# Search among crystals that contain carbon for a given mean nearest-neighbour distance

Question: which of the 15 crystals that contain carbon has a mean nearest-neighbour distance of 2.493 Å, within 0.020 Å? The mean nearest-neighbour distance is calculated with PBE in VASP, one candidate at a time. The mean atomic mass of each candidate is already known:

```
candidate	structure	mean atomic mass (u)
Si5SnC2	Cm	35.39
Si4Ge2Sn3C5	Cm	48.13
VTl2CS	P-6m2	100.75
Si4GeSnPbC5	Pm	47.58
TiC	WC type	29.94
Cr2AlC	P6_3/mmc	35.75
Mn4AlInC2	P-6m2	48.20
Nb2WCN2	Amm2	68.28
NbSi4C5	P3m1	26.53
Si2SnC5	P3m1	29.37
Nb8Al2C3N3	P-3m1	54.70
Ta3NbCr2C6	P3	67.65
TiInCN	P4/mmm	47.18
In3Ni9C	P4/mmm	68.05
BaCd2TeC	P3m1	100.35
```

Earlier results for crystals that contain carbon show that those with a higher mean atomic mass mostly have a larger mean nearest-neighbour distance. This guides the choice among the candidates.

1. Run 1, NbSi4C5: 1.920 Å.
2. Too low. Next candidate, higher in mean atomic mass: VTl2CS (100.75 u), with 2.502 Å.

This meets the target of 2.493 Å, so the search ends with this crystal.